**Picking a crystal by mean nearest-neighbour distance among crystals of four elements**

Among 10 crystals of four elements, I looked for one with a mean nearest-neighbour distance of 3.37 Å, give or take 0.01 Å. Each candidate was calculated separately with PBE in CP2K.

Here are the candidates with their known mean atomic mass:

| candidate | structure | mean atomic mass (u) |
|---|---|---|
| KScTi2O6 | I-42m | 27.6 |
| HfMoCN | R3m | 75.1 |
| AlIn4As2N3 | R3m | 67.8 |
| Sc2AlGa2N5 | I-4m2 | 32.6 |
| LaV2BiO8 | I-4m2 | 48.1 |
| CsKPtC2 | P3m1 | 78.2 |
| YPb2BiO6 | Fm-3m | 80.8 |
| FeCoW4B4 | C2/m | 89.3 |
| Cs4SnPb3I12 | I4/m | 139.7 |
| VCo2PtSi2 | P2_1/m | 70.0 |

Among crystals of four elements, the earlier data show mean atomic mass and mean nearest-neighbour distance mostly rising together: a higher mean atomic mass usually means a larger mean nearest-neighbour distance. The choice of candidates follows that.

1. First up: Sc2AlGa2N5, with a mean nearest-neighbour distance of 2.00 Å.
2. Too low. Moving to a higher mean atomic mass, the next candidate is Cs4SnPb3I12 (139.7 u), which gives 3.37 Å.

This one meets the target of 3.37 Å, so the search ends here after two runs.